I looked for a crystal among 11 cadmium-doped crystals with a change in volume per atom of 0.791 %, give or take 0.100 %. Each candidate was calculated in turn with PBEsol in the unnamed plane-wave code. From earlier calculations I have the distance to the site's neighbours for every candidate:

```
candidate  crystal structure                                                                defect  mean distance to neighbours (Å)
Ge                   diamond                                            Cd-doped, cell of 32 atoms                           2.5524
In3Pd2                 P-3m1                                            Cd-doped, cell of 30 atoms                           2.7681
Zn3N2                   Ia-3                                            Cd-doped, cell of 40 atoms                           2.2722
Zr3Nb2Ga3           P6_3/mcm                                            Cd-doped, cell of 32 atoms                           2.9156
YSc2Ga2N5               R-3m                                            Cd-doped, cell of 30 atoms                           2.3261
CaPd5                 P6/mmm                                            Cd-doped, cell of 36 atoms                           3.2539
MgSe             zinc blende                                            Cd-doped, cell of 54 atoms                           2.6298
VCrO3                    R3c                                            Cd-doped, cell of 40 atoms                           2.2138
SrAuSi3                 I4mm  Cd-doped, +0.75% biaxial strain in the (001) plane, cell of 45 atoms                           2.6272
Si                   diamond                                            Cd-doped, cell of 54 atoms                           2.5009
GaIn3AsP3                 Cm                                            Cd-doped, cell of 32 atoms                           2.5271
```

For cadmium-doped crystals, earlier results point to a pattern: a larger distance to the site's neighbours usually comes with a smaller change in volume per atom. That is what I went by here. The first candidate is Cd-doped Zn3N2, and its change in volume per atom comes out as 1.584 %. Too high. I moved to Cd-doped Si, whose distance to the site's neighbours is larger at 2.5009 Å, and got 0.790 %. This crystal is the match, and the search is finished after two runs.